Finding the biaxial strain in the (0001) plane that gives Co2NiMo2Si4 (P3m1) a chosen density

Calculations with PBEsol in VASP 6.6.1 are used to find the biaxial strain in the (0001) plane at which the density of Co2NiMo2Si4 (P3m1) comes to 6.432 g/cm³, within 0.020 g/cm³. The available runs cover -3, -1.5, 0, +1.5 and +3 % and nothing in between.

A first run at 0 % returns 6.596 g/cm³. The value so far is too high. Since stretching a crystal usually lowers its density, the next setting to try is +1.5 %, which gives 6.496 g/cm³. A straight line through the last two runs reaches the target at about +2.5 %. The nearest available setting is +3 %, which gives 6.429 g/cm³. This lies close enough to the target to end the search.

Here are all the runs from this search, in the order they were carried out.

\begin{tabular}{lr}
\hline
strain (\%) & density (g/cm³) \\
\hline
0 & 6.596 \\
1.5 & 6.496 \\
3 & 6.429 \\
\hline
\end{tabular}